The aim is to find the strain along [001] under uniaxial stress at which the volume per atom of ZrHfO4 (Pc) reaches 11.39 Å³, within 0.01 Å³. This is determined by calculations with PBE in VASP 6.6.1. The admissible settings for a run are limited to -0.5, 0, +0.5 and +1 %.

The initial run is made at +0.5 % and gives 11.46 Å³. At this stage the result was too high. It is known that stretching a crystal usually gives it more volume. Accordingly, the search moved to 0 %, where the calculated value was 11.43 Å³. A straight line through the last two runs reaches the target at about -0.67 %. The nearest available setting, -0.5 %, gives 11.40 Å³. This result lies within the tolerance, and the search ended.